### The band gap of crystals that contain cadmium and how to select by it

Consider 15 crystals that contain cadmium. Using WC in GPAW, we calculate the band gap candidate by candidate until one reaches 1.06 eV within 0.08 eV. The calculations were done on structures relaxed beforehand with a separate method, r2SCAN. The mean atomic mass is already known for every candidate and is listed in the table below.

| candidate | structure | mean atomic mass (u) |
|---|---|---|
| TaCd2SbAs4 | Pmm2 | 103.40 |
| CdPb2S3 | Immm | 103.83 |
| CdO | wurtzite | 64.20 |
| MgAl3InCdS8 | R3m | 42.07 |
| CdHgTeS | P3m1 | 118.16 |
| LiCdPtSn | F-43m | 108.28 |
| K2CdCl4 | I4/mmm | 47.49 |
| AlInCdTe2S2 | C2 | 81.93 |
| Sc2Cd3SnO8 | Cm | 48.13 |
| Ba2CdGeO5 | Pmm2 | 59.97 |
| Y2CdSe4 | spinel | 86.59 |
| Cd2Hg2Te3Se | P3m1 | 135.97 |
| Cd3TeSe2 | P2/m | 103.80 |
| Ga2CdS4 | I-4 | 54.30 |
| ZnCdSe2 | P3m1 | 83.93 |

For crystals that contain cadmium, earlier results indicate that mean atomic mass and band gap mostly run against each other. A higher mean atomic mass tends to mean a smaller value of band gap, and we let this steer the search. We start with ZnCdSe2, for which the calculation gives 0.55 eV. The value lies below the target, so the next candidate should have a lower mean atomic mass. We take Ba2CdGeO5, with 59.97 u, and obtain 0.00 eV. The step to Ba2CdGeO5 went against the rule of thumb and away from the target. The mean atomic mass alone does not settle the matter, so we go on. We are below the target and therefore move to a lower mean atomic mass. For MgAl3InCdS8, at 42.07 u, we find 1.80 eV. Joining the last two results by a straight line, we expect the target near a mean atomic mass of 49.43 u. The closest remaining candidate is Sc2Cd3SnO8, at 48.13 u, which yields 1.05 eV. The result meets the condition, so this is the crystal sought, found after four runs.